This section seeks, among 13 crystals that contain phosphorus, a crystal whose band gap equals 0.402 eV to within 0.050 eV, with each candidate calculated in turn using LDA as implemented in GPAW 26.7.0. The calculations start from crystal structures that had already been relaxed with PBE.

The search can draw on the mean atomic mass, known for every candidate and set out in the table below.

```
candidate            mean atomic mass (u)
Al2In2SbAs2P (Pmm2)                  73.3
Ga2AsP (P2_1/m)                      61.3
Sb2AsPO8 (C2)                        39.8
Al6As3P2N (P31m)                     38.6
Ga5InSb3AsP2 (Cm)                    80.5
Au2PbP2 (Cmcm)                      132.6
GaP (wurtzite)                       50.3
Ta2Au2P3Cl3 (Amm2)                   95.5
Al4Ga4As5PN2 (Cm)                    51.3
TaRe2Mo2P5 (Amm2)                    90.0
BP (R-3m)                            20.9
GaInP2 (Pmc2_1)                      61.6
AlBP2 (P3m1)                         24.9
```

Previous results for crystals that contain phosphorus suggest an opposing trend: where the mean atomic mass is higher, the band gap is mostly smaller, and the search draws on this. The search begins with TaRe2Mo2P5, whose band gap comes out as 0.000 eV. The result lies below the target, so the next candidate should have a lower mean atomic mass. This is Al2In2SbAs2P, whose mean atomic mass is 73.3 u, and it yields 0.212 eV. The last two results, joined by a straight line, point to a mean atomic mass of about 58.3 u. The search therefore continues with Ga2AsP, whose mean atomic mass of 61.3 u is the closest among those left, and obtains 0.370 eV. This crystal is therefore the one that was sought, and the search ends here.